Thickness of a film with (010) faces as a route to a target surface energy in Si3Ge3SnC (Cm)

Which thickness of a film with (010) faces gives Si3Ge3SnC (Cm) a surface energy of 1.082 J/m², within 0.010 J/m², is determined here by calculations with PBEsol in GPAW. Runs could be performed at 3.8, 5.8, 7.7 and 9.6 Å and at no other settings.

A first calculation at 3.8 Å gives 0.890 J/m². With the first run placed at the extreme end of the range and its result too low, the search could only move in one direction. 7.7 Å was therefore tried next, giving 1.148 J/m². Since the results at 3.8 Å and 7.7 Å bracket the target, 5.8 Å, which lies between them, comes next and gives 1.085 J/m². Since this is within the tolerance of the target value, the search was complete after three runs.

The runs described above are collected in the table below, in the order in which they were carried out.

| thickness (Å) | surface energy (J/m²) |
|---|---|
| 3.8 | 0.890 |
| 7.7 | 1.148 |
| 5.8 | 1.085 |